This section searches for the strain along [001] under uniaxial stress that brings the minimum direct gap of AlAs (zinc blende) to 2.39 eV, to within 0.02 eV, using HSE06@PBE calculations in GPAW. Before these calculations, the structures were relaxed with PBE. The choice is limited to 0, +1.5, +3 and +4.5 %, since these are the only settings at which runs can be made.

A first run is made at +3 %. It gives 2.35 eV. The value is below the target, and a single run does not show which way to go. A second run at +4.5 % gives 2.24 eV.

The result moved further from the target, so the next setting is +1.5 %, on the other side. It gives 2.45 eV. No setting reaches the target of 2.39 eV. The neighbouring settings +1.5 % and +3 % give results on either side of it, but neither lies within the tolerance. The closer of the two is +3 %, with 2.35 eV. A straight line between the two results crosses the target at about +2.4 %.